**Finding the strain along [001] under uniaxial stress at which BaSrHfTiO6 (Pmmm) reaches a set transverse strain**

This search varies the strain along [001] under uniaxial stress for BaSrHfTiO6 (Pmmm). The target transverse strain is 0.18 %, within 0.04 %. Each run is a calculation with PBE in GPAW. Only the settings -1.5, -0.75, +0.75 and +1.5 % can be computed.

Run 1 is at −1.5 %. It gives 0.38 %. The value is too high. We know that a crystal that is stretched in one direction usually shrinks across it. So we move to −0.75 %. The result is 0.19 %. This matches 0.18 % within the tolerance. The search stops after two runs.